The question was which of 10 crystals of space group Pmc2_1 had a minimum direct gap of 2.969 eV, within 0.100 eV. The minimum direct gap was calculated for one candidate at a time with PBEsol in the unnamed plane-wave code. Below, each candidate is listed with its mean nearest-neighbour distance, taken from earlier calculations.

| candidate | mean nearest-neighbour distance (Å) |
|---|---|
| LaNbO4 | 2.033 |
| GaAlP2 | 2.358 |
| ZnBeTe2 | 2.478 |
| SrLi2CdSb2 | 2.901 |
| ZnBeSe2 | 2.277 |
| MgZnTe2 | 2.668 |
| TiWO5 | 1.784 |
| ZnCdTe2 | 2.673 |
| ZnBeS2 | 2.154 |
| K2SrCdSb2 | 3.159 |

The choice of candidates followed earlier results for crystals of space group Pmc2_1, in which a larger mean nearest-neighbour distance mostly came with a smaller minimum direct gap. K2SrCdSb2 was calculated first. Its minimum direct gap was 0.351 eV. The value lay below the target, so LaNbO4, with a smaller mean nearest-neighbour distance (2.033 Å), followed. It gave 2.945 eV. With this result the crystal sought was found, and no further candidates were calculated.